Among 12 crystals of two elements, we look for a band gap of 1.3 eV, allowing a tolerance of 0.2 eV. The band gap is computed with r2SCAN+rVV10 in the unnamed code, one candidate at a time. For all candidates, the mean atomic mass is known in advance, as given in the following table.

```
candidate	structure	mean atomic mass (u)
ZnS	zinc blende	48.72
NaH	P6_3/mmc	12.00
HfO2	P4_2/mnm	70.16
GaN	Cmcm	41.87
HgF2	fluorite	79.53
MoTe2	2H-MoS2 type	117.05
TiO2	I4_1/amd	26.62
SnSe	GeS type	98.84
Al2O3	Cmc2_1	20.39
TiO2	Pbca	26.62
LaC2	I4/mmm	54.31
LiH	zinc blende	3.97
```

For crystals of two elements, earlier results indicate that the band gap is mostly smaller when the mean atomic mass is higher. The search makes use of this. The search begins with LaC2. Its band gap is 0.0 eV. The value falls short of the target, so we turn to a lower mean atomic mass and calculate TiO2 (I4_1/amd) (26.62 u), which yields 2.5 eV. A linear estimate from the last two results places the target near a mean atomic mass of 39.91 u. The closest remaining candidate is GaN (41.87 u), which yields 1.2 eV. No further crystals need to be examined, since this one meets the target within the tolerance.